Biaxial strain in the (001) plane needed to reach a target band gap for CsCl (CsCl type)

At which biaxial strain in the (001) plane does the band gap of CsCl (CsCl type) reach 4.923 eV, within 0.007 eV? Calculations with PBE in Quantum ESPRESSO 7.5 answer this. Sampling is restricted to 0, +0.5, +1 and +1.5 %, with nothing in between.

At 0 %, the first run gives 5.026 eV. Starting from an extreme setting gave a value that was too high. That leaves settings on one side only, and +0.5 % comes next, with a result of 4.977 eV. By a linear estimate, the target lies at about +1.05 %. Running at the nearest setting, +1 %, yields 4.927 eV. Target reached: +1 % gives 4.927 eV, close enough to 4.923 eV, after three runs in all.